# Finding the pressure that gives SiGeO4 (P321) a chosen lattice parameter a

The aim is to find the pressure at which the lattice parameter a of SiGeO4 (P321) reaches 4.8375 Å, within 0.0200 Å. Calculations with r2SCAN in VASP 6.6.1 answer this. Each calculation must use one of the settings 0, 3, 6 and 9 GPa. Settings outside this list are not available.

The search begins at 0 GPa, which gives 5.1051 Å.

It is known that pressure usually shortens the lattice parameters. With the current value too high, this fixes the side on which the next setting lies. The run at 6 GPa gave 4.8362 Å.

With this result, the target of 4.8375 Å is met within the tolerance. The search is complete.